The strain along [1-100] under uniaxial stress at which the uniaxial stress of MoN (NiAs type) reaches -6.40 GPa, within 1.00 GPa, was determined by calculations with PET-OMAD-S in UPET. Calculations are restricted to the settings -2, -1, +1 and +2 %, and no others can be run.

At -2 %, the first run gave -9.26 GPa.

Because the result so far was too low and more stretching needs more tensile stress, +1 % was chosen next. It gave 3.63 GPa.

A straight line through the last two runs reaches the target at about -1.3 %. The nearest available setting, -1 %, was run next and gave -3.93 GPa.

No setting was found that meets the tolerance. The target of -6.40 GPa lies between the results for the neighbouring settings -2 % and -1 %, but neither is close enough. The closest is -1 %, with -3.93 GPa. A straight line between the two results reaches the target at about -1.5 %.